## Selection among crystals that contain indium by band gap

Here the aim was a band gap of 1.55 eV, within 0.09 eV, among 11 crystals that contain indium. Each candidate was calculated in turn at the PBE level in SIESTA. The crystal structures used here had previously been relaxed with r2SCAN.

Already known for all candidates, the mean atomic mass is shown below.

```
candidate	mean atomic mass (u)
InAg7O4 (R-3m)	77.83
GaInBiAs (R3m)	117.11
NaInW2O8 (I-4)	52.79
In6Au2Sn (P-3m1)	133.51
ScInSi2O7 (C2)	29.81
In2CO3 (P6_3/mcm)	48.27
YAlIn2O6 (R3)	44.15
Zn3AlInO6 (R3m)	39.45
In4SbAs2P (Cmmm)	95.23
AlIn3O6 (R3)	46.74
InCuSeS (Cc)	72.35
```

Earlier results for crystals that contain indium show that those with a higher mean atomic mass mostly have a smaller band gap, and this trend guided the choice of candidates.

1. With InCuSeS as the first candidate, the band gap is 0.15 eV.
2. The result falls short of the target. Moving to a lower mean atomic mass, we calculated Zn3AlInO6 (39.45 u) and obtained 1.57 eV.

No other candidates were needed, because this crystal meets the target of 1.55 eV within the tolerance.